## Which of the crystals that contain aluminium has the wanted maximum zone-centre phonon frequency without LO shift

There are 8 crystals that contain aluminium to choose from. We look for one with a maximum zone-centre phonon frequency without LO shift of 663 cm⁻¹, within 20 cm⁻¹, calculating one candidate at a time with PET-OMat-S in UPET. The mean nearest-neighbour distance of each candidate has been calculated before. The table that follows reports these results.

```
candidate	structure	mean nearest-neighbour distance (Å)
Hf5Al2C3	R-3m	2.413
AlGaCu2Te4	I-4	2.614
AlCoNiPt	Pmmm	2.592
Al2PN	R-3m	2.231
AlInCdTe2S2	C2	2.469
ScAl5N6	P3m1	1.921
AlGa5Sb6	Cm	2.689
AlGaIn2Sb4	I-4	2.744
```

Among crystals that contain aluminium, a larger mean nearest-neighbour distance has in earlier results mostly gone together with a lower maximum zone-centre phonon frequency without LO shift. The search draws on this tendency.

The first candidate is AlInCdTe2S2. Its maximum zone-centre phonon frequency without LO shift comes out as 418 cm⁻¹. The result falls short of the target. We therefore turn to ScAl5N6, whose mean nearest-neighbour distance of 1.921 Å is smaller. Its value is 822 cm⁻¹. A linear estimate gives a mean nearest-neighbour distance of about 2.137 Å for the target. Of the candidates left, Al2PN lies closest, at 2.231 Å. It gives 473 cm⁻¹. After three runs, the search has not found the wanted crystal. The results and the guiding rule place its mean nearest-neighbour distance between 1.921 Å and 2.231 Å, with 663 cm⁻¹ as the aim. No untried candidate falls in this interval. The nearest value came from ScAl5N6, with 822 cm⁻¹.